### A search of crystals of three elements for a target volume per atom

In this example we ask which of 14 crystals of three elements has a volume per atom of 36.7 Å³, within 0.7 Å³. The volume per atom is calculated for one candidate at a time, using r2SCAN in the unnamed code. The following table lists the known mean atomic mass of each crystal.

```
candidate          mean atomic mass (u)
CaBe3O4 (I-42m)                      16
ZrHfO4 (P2_1/c)                      56
Pb2SeS (P2/m)                       131
AlGa7Pt4 (P-43m)                    108
GaIn2Bi3 (I-4m2)                    154
HfSi3O8 (P-4m2)                      33
Ti3MoS8 (Cmmm)                       41
SnPb6Se7 (R-3m)                     137
HfTiSi2 (Cmmm)                       71
TlAgTe (Pnma)                       147
Lu3NbO7 (Pnma)                       66
NbAlMo2 (Heusler)                    78
HfCo2Si2 (I4/mmm)                    71
SrNiBr6 (R-3m)                       78
```

Within crystals of three elements, earlier results show that the volume per atom is mostly larger when the mean atomic mass is higher. This observation guides the choice that follows.

1. The first candidate is CaBe3O4, with a calculated volume per atom of 8.7 Å³.
2. This is too low, so we next choose a crystal with a higher mean atomic mass: GaIn2Bi3, whose mean atomic mass is 154 u. It gives 36.4 Å³.

This crystal therefore meets the target of 36.7 Å³, and the search is complete. It took two runs.